This memo records a search for the strain along [0001] under uniaxial stress at which CaZn2P2 (P-3m1) has a volume per atom of 19.26 Å³, within 0.02 Å³, using RPBE+D3 in GPAW 26.7.0. Only the settings -3, -2, -1 and 0 % can be run.

The search starts at -3 %, which gives 18.88 Å³. Stretching a crystal usually gives it more volume. With the value too low, this points to -2 % as the next setting. Result: 19.00 Å³.

By a linear estimate, the target lies at about +0.2 %. Running at the nearest available setting, 0 %, gives 19.26 Å³. This is within tolerance of the target, and the search ends.